Targeting a given transverse speed of sound within crystals of space group P2/m

The candidates are 14 crystals of space group P2/m, and the target is a transverse speed of sound of 3.361 km/s, within 0.100 km/s. Calculations with MACE-MPA-0 in MACE treat them one at a time.

The following table collects the volume per atom of each candidate from earlier calculations.

\begin{tabular}{lr}
\hline
candidate & volume per atom (Å³) \\
\hline
ZrTa2NbN4 & 11.300 \\
TiCr2MoN4 & 9.063 \\
Fe2CoPt & 12.922 \\
CoCu2Pt & 12.855 \\
HfTa2NbN4 & 11.139 \\
YSc4GaN6 & 11.829 \\
TiTa2NbN4 & 10.558 \\
TiNb3 & 17.964 \\
YScInN3 & 13.160 \\
Al3Cu3AgPt5 & 14.278 \\
MnFe3 & 11.357 \\
CrFeB8 & 7.293 \\
Ni7Pd & 11.563 \\
LiGa2Cd & 18.505 \\
\hline
\end{tabular}

Earlier results for crystals of space group P2/m show that those with a larger volume per atom mostly have a lower transverse speed of sound, and this guides the choice of candidates. For CoCu2Pt, the first candidate, the result is 2.388 km/s. A value that is too low calls for a smaller volume per atom, so TiTa2NbN4, whose volume per atom is 10.558 Å³, is calculated next, giving 2.781 km/s. The value is too low, which points to a smaller volume per atom. The next candidate, TiCr2MoN4 at 9.063 Å³, gives 3.369 km/s. This is the crystal that matches 3.361 km/s, found after three runs.